## Finding the pressure at which Hf2Ti2VN5 (I4/mmm) reaches the wanted lattice parameter a

The task is to find the pressure giving Hf2Ti2VN5 (I4/mmm) a lattice parameter a of 3.0699 Å, to within 0.0030 Å. Runs are done with PET-OMat-S in UPET 0.3.1. Runs are possible only at 0, 4, 8 and 16 GPa.

We start at 4 GPa and obtain 3.0831 Å. So far the result is too high, and pressure usually shortens the lattice parameters. The search therefore moves to 8 GPa, giving 3.0687 Å. That lies within tolerance of the target of 3.0699 Å. The search ends after two runs.